# Tuning the net spin moment per atom of Sr2TiRuO6 (P4/mbm) by biaxial strain in the (001) plane

This section determines the biaxial strain in the (001) plane for which Sr2TiRuO6 (P4/mbm) has a net spin moment per atom of 0.188 μB, with a tolerance of 0.004 μB. The calculations were done with Quantum ESPRESSO at the PBE level. Only the settings -2, 0, +1 and +2 % can be run.

At 0 %, the calculated value is 0.178 μB. Too low. With a single point the direction is undetermined, so +1 % is tried next and gives 0.188 μB. This meets the target of 0.188 μB within the tolerance, and the search stops here.